We want to find the biaxial strain in the (10-10) plane at which TlFeO3 (R-3c) has a maximum atomic spin moment of 2.739 μB, give or take 0.008 μB. The runs use PBE in VASP. The settings available for a run are -3, -2, -1 and 0 %, and nothing in between.

We start at 0 % and get 2.790 μB. With the first run at the end of the range already too high, every remaining candidate lies on one side. The workflow picks −2 % and obtains 2.684 μB. A linear estimate from the last two runs suggests −1.0 %. The nearest setting on offer is −1 %, and it gives 2.743 μB. The result falls within the tolerance, which completes the search.

The runs described above are collected below in the order they were made.

```
strain (%)  max. spin moment of an atom (μB)
0                                      2.790
−2                                     2.684
−1                                     2.743
```